For ZrVSiGe (Pmm2), which biaxial strain in the (001) plane gives a volume per atom of 15.912 Å³, within 0.020 Å³? We answer this with calculations in VASP, using PBEsol. The choice of settings is limited to -2.4, -1.2, 0, +1.2 and +2.4 %, and no further values can be calculated.

The first run, at +1.2 %, gives 16.051 Å³. So far the result is too high. Given that stretching a crystal usually gives it more volume, the setting on the side indicated is 0 %, and it yields 15.945 Å³. The last step went the right way but not far enough, so the next run is at −2.4 %, further on. It gives 15.753 Å³. One result at −2.4 % and another at 0 % lie on either side of the target, so we take −1.2 %, which lies between them. The result is 15.852 Å³. Since −1.2 % and 0 % are adjacent settings whose results lie on opposite sides of 15.912 Å³, and neither is close enough, no setting satisfies the tolerance. The best available is 0 %, which gives 15.945 Å³. Linear interpolation suggests the target would lie at about −0.4 %.